Calculations with GLLB-SC in GPAW locate the biaxial strain in the (0001) plane at which the band gap of SnC (P6_3mc) comes to 1.113 eV, accepting a deviation of 0.030 eV. Before these calculations, the crystal structures are relaxed with r2SCAN. We compute this quantity only at 0, +1, +2 and +3 %.

Starting at 0 %, we obtain a value of 1.243 eV. The search starts at one end of the range, where the value turns out too high. The remaining settings all lie on one side, and the run with +2 % returns 0.929 eV. Drawing a straight line through the two latest results places the target at about +0.8 %. At the nearest setting, +1 %, we find 1.123 eV. With this value inside the tolerance around the target of 1.113 eV, the search concludes.